Out of 14 films with (11-20) faces, we look for one with a surface energy of 1.69 J/m², within 0.10 J/m², and compute the surface energy one candidate at a time with PET-MAD-S 1.6 in UPET.

Earlier calculations already give the mean nearest-neighbour distance of each candidate, so we list them here.

```
candidate            crystal structure   film  mean nearest-neighbour distance (Å)
HgCdTe2(11-20)                    P3m1  9.2 Å                                 2.79
ZnAlInS4(11-20)                    R3m  9.9 Å                                 2.32
GeTe(11-20)                        R3m  4.2 Å                                 2.77
Al2O3(11-20)                       R3m  4.5 Å                                 1.76
In2Bi(11-20)                     P-6m2  8.1 Å                                 3.20
AlGa4Sb5(11-20)                    R3m  8.7 Å                                 2.64
NaInSe2(11-20)                    R-3m  9.9 Å                                 2.71
Ga3As2N(11-20)                    P3m1  3.7 Å                                 2.13
KLuF4(11-20)                      R-3m  5.9 Å                                 2.19
Al2In3Sb3As2(11-20)                R3m  4.4 Å                                 2.59
ZrTaNb2N4(11-20)                  P3m1  4.5 Å                                 2.06
Al4CuPt(11-20)                    R-3m  8.2 Å                                 2.46
Hf2Ti2CN3(11-20)                  R-3m  7.8 Å                                 2.09
In3AsPN(11-20)                    P3m1  6.0 Å                                 2.34
```

Among films with (11-20) faces, a larger mean nearest-neighbour distance mostly goes with a lower surface energy, judging by earlier results. That guides our choice here.

We try GeTe(11-20) first and find 0.21 J/m². The result is below the target, so we go for a smaller mean nearest-neighbour distance. With Ga3As2N(11-20), at 2.13 Å, we get 0.23 J/m². Too low. We move to a smaller mean nearest-neighbour distance and take Al2O3(11-20), whose mean nearest-neighbour distance is 1.76 Å. It gives 1.70 J/m². This crystal fits 1.69 J/m², and the search ends here after three runs.